AlBiO3 (R3m): reaching a target band gap by varying the biaxial strain in the (0001) plane

This entry searches for the biaxial strain in the (0001) plane at which AlBiO3 (R3m) has a band gap of 3.162 eV, within 0.004 eV. All runs use r2SCAN in VASP 6.6.1. Runs are available only at -1.5, 0, +1.5 and +3 %.

The first run is at 0 %. It gives 3.131 eV.

This is below the target. To find the direction, a second run is made at -1.5 %. It gives 3.161 eV. That is close enough to 3.162 eV. Search done after two runs.